The question is at which strain along [001] under uniaxial stress the transverse strain of BaCrSb2 (I4/mmm) reaches -0.177 %, within 0.040 %. I answered it with calculations using PET-OMat-S in UPET 0.3.1. As for the grid, it covers -1.5, -0.75, +0.75 and +1.5 % and nothing in between, since no other settings could be run.

Starting at -0.75 %, the result is 0.251 %. So far the result is too high, and a crystal that is stretched in one direction usually shrinks across it. That points to +0.75 %, and running it gave -0.183 %.

With that, the target is met within tolerance and no further runs are needed. To hit -0.177 % exactly, interpolation between runs suggests about +0.729 %.